### The Debye temperature of crystals of space group R-3m and the choice of a crystal

A Debye temperature of 361 K, within 20 K, is sought among 10 crystals of space group R-3m, calculating the candidates one by one with PBEsol in VASP. The mean nearest-neighbour distance of each candidate, known from earlier calculations, is listed below.

```
candidate	mean nearest-neighbour distance (Å)
LiInS2	2.63
Sc2Al2GaN5	2.12
Rb4HgP2	2.97
TlBiSe2	3.01
NaInTe2	3.04
ScAuO2	2.05
TaNbC2	2.22
AlCd	2.95
Li2GaNi3	2.50
CsYS2	2.92
```

In crystals of space group R-3m, as earlier results show, the Debye temperature mostly falls as the mean nearest-neighbour distance rises, being lower where the mean nearest-neighbour distance is larger, and the choice follows this.

Starting with Sc2Al2GaN5, the result is 890 K.

Since the result is too high, TlBiSe2 is taken next, with its larger mean nearest-neighbour distance of 3.01 Å. It gives 180 K.

Since the result is too low, CsYS2 is taken next, with its smaller mean nearest-neighbour distance of 2.92 Å. It gives 278 K.

The result is too low, which points to a smaller mean nearest-neighbour distance. The next candidate is therefore LiInS2, with a mean nearest-neighbour distance of 2.63 Å, and it gives 366 K.

This is the crystal in question, and no further candidates need be examined.